Question: which of the 13 crystals that contain chromium has a mean nearest-neighbour distance of 2.98 Å, within 0.02 Å? The mean nearest-neighbour distance is calculated with PBEsol in VASP, one candidate at a time.

The table gives the known mean atomic mass of each candidate.

```
candidate          mean atomic mass (u)
CrTeO6 (P4/mbm)                    34.4
V3Cr (Fm-3m)                       51.2
Ta3CrMo2N6 (P3m1)                  72.6
CrMo2SiN4 (P-6m2)                  41.0
CrWN2 (P6_3/mmc)                   66.0
BaCrSb2 (I4/mmm)                  108.2
Cr3Re (P4/mmm)                     85.5
CrFe2B3 (Amm2)                     32.7
TiVCrN3 (P-3m1)                    32.1
Cr2C (CdI2 type)                   38.7
NbCrN2 (P3m1)                      43.2
LaCrO3 (Pnma)                      47.8
La2VCrO6 (R-3)                     47.7
```

Earlier results for crystals that contain chromium show that those with a higher mean atomic mass mostly have a larger mean nearest-neighbour distance. This guides the choice among the candidates.

Starting with V3Cr, the mean nearest-neighbour distance comes out as 2.53 Å. Since the last result is too low, the next candidate has a higher mean atomic mass: Cr3Re, at 85.5 u, giving 2.51 Å. Result for Cr3Re: further from the target, against expectation from mean atomic mass. The search continues nonetheless. Since the last result is too low, the next candidate has a higher mean atomic mass: BaCrSb2, at 108.2 u, giving 2.99 Å. The target is 2.98 Å, and this crystal meets it. Total: three runs.